### Crystals of space group I-4m2 that contain nitrogen screened by formation energy

Among 10 crystals of space group I-4m2 that contain nitrogen, a crystal with a formation energy of -0.4439 eV/atom, within 0.0400 eV/atom, was sought. Candidates were calculated one after another with r2SCAN in GPAW. The volume per atom of each candidate was known from earlier calculations and is listed in the table below.

```
candidate  volume per atom (Å³)
YScIn2N4                 12.867
Sc2AlInN4                11.056
TiMoN                    11.909
TaMoN                    12.561
Au4NCl                   18.825
Lu2ScInN4                12.731
LuSc2AlN4                11.280
TiBN2Cl                  12.041
AlIn2PN2                 16.244
Al2InAs2N                19.164
```

Among crystals of space group I-4m2 that contain nitrogen, a larger volume per atom had mostly gone with a higher formation energy in earlier results, and the candidates were chosen accordingly.

First, YScIn2N4 was calculated, giving -0.9561 eV/atom. This was too low, so a crystal with a larger volume per atom came next: AlIn2PN2, with 16.244 Å³. It gave -0.4172 eV/atom. The result matched the target of -0.4439 eV/atom within the tolerance, so this crystal was the one sought.